# Selecting from films with (11-20) faces that contain selenium a crystal with a required band gap

The target is a band gap of 1.0 eV, within 0.1 eV, among 8 films with (11-20) faces that contain selenium. Calculations with PBEsol in Quantum ESPRESSO were done for one candidate at a time.

Values of the mean nearest-neighbour distance from earlier calculations are available for all the candidates and are listed in the table.

```
candidate	crystal structure	film	mean nearest-neighbour distance (Å)
Zn5Te3Se2(11-20)	R3m	6.3 Å	2.493
Hg2SeS(11-20)	P3m1	8.5 Å	2.505
Zn3Hg2SeS4(11-20)	R3m	4.0 Å	2.296
Zn2CdSe3(11-20)	P3m1	6.1 Å	2.431
SnPb2Te2Se(11-20)	P-3m1	4.4 Å	2.871
MgCd4Te2Se3(11-20)	R3m	6.6 Å	2.620
Sn5Se4S(11-20)	R-3m	4.2 Å	2.706
Sc2SeSO(11-20)	P6_3mc	7.1 Å	2.242
```

The choice of candidates was guided by earlier results for films with (11-20) faces that contain selenium, in which a larger mean nearest-neighbour distance is mostly accompanied by a smaller band gap.

1. First, Zn3Hg2SeS4(11-20) was calculated, and the result is 2.0 eV.
2. Since the result is too high, I moved to SnPb2Te2Se(11-20), whose mean nearest-neighbour distance is larger at 2.871 Å, and this gives 1.0 eV.

This is close enough to 1.0 eV to meet the tolerance, so this crystal is the one that was wanted.